**Finding the strain along [11-20] under uniaxial stress that gives W3MoSe5S3 (P3m1) a chosen mean nearest-neighbour distance**

For W3MoSe5S3 (P3m1), the mean nearest-neighbour distance depends on strain along [11-20] under uniaxial stress. Which value gives 2.4715 Å, within 0.0004 Å? SevenNet-l3i5+D3(BJ) calculations in SevenNet 0.13.0 decide. For this search, the available settings are -3, -2, -1 and 0 %. Values in between cannot be calculated.

The search begins at 0 %, with a result of 2.4745 Å. Here the result is too high. It is known that stretching a crystal usually moves its atoms apart. Following this, we try -2 %. It yields 2.4683 Å.

A straight line through the last two runs reaches the target near -1.0 %. The closest available setting is -1 %. It gives 2.4713 Å. This is within the tolerance. The search ends.